The aim is to identify, among 15 crystals of space group R-3m, one whose density of states near the Fermi level equals 0.855 states/eV per atom within 0.040 states/eV per atom. Each candidate is calculated separately in SIESTA 5.4.2 using PBE. Relaxation of the crystal structures had been carried out beforehand with PBEsol.

The following table lists the candidates together with their mean atomic mass, which is already known.

| candidate | mean atomic mass (u) |
|---|---|
| CrFeRh4Ge2 | 83.09 |
| Ni2PtRu | 103.38 |
| Li4InAgSi2 | 38.33 |
| Al4CuPt | 61.09 |
| Y2C | 63.27 |
| HfTiCN | 63.09 |
| Nb2CN | 52.96 |
| CoNiPt4Ru2 | 137.51 |
| CdNiHg2Pb2 | 164.45 |
| LaCo2Si | 71.22 |
| Ta5CN4 | 97.28 |
| TiRuSi4 | 43.55 |
| Mn3CoO4 | 35.97 |
| Al3Cu2 | 41.61 |
| ZrTi4N5 | 35.27 |

Among crystals of space group R-3m, earlier results indicate that a higher mean atomic mass mostly goes with a higher density of states near the Fermi level. The choice of candidates follows this trend.

The first candidate is Al4CuPt, whose density of states near the Fermi level comes out as 0.343 states/eV per atom. Too low. The search turns to Ni2PtRu, whose mean atomic mass of 103.38 u is higher, and finds 1.363 states/eV per atom. A linear estimate from the two most recent results places the target near a mean atomic mass of 82.32 u. The closest remaining candidate is CrFeRh4Ge2 (83.09 u), which yields 0.869 states/eV per atom. This is close enough to the target of 0.855 states/eV per atom, and the search concludes with this crystal after three runs.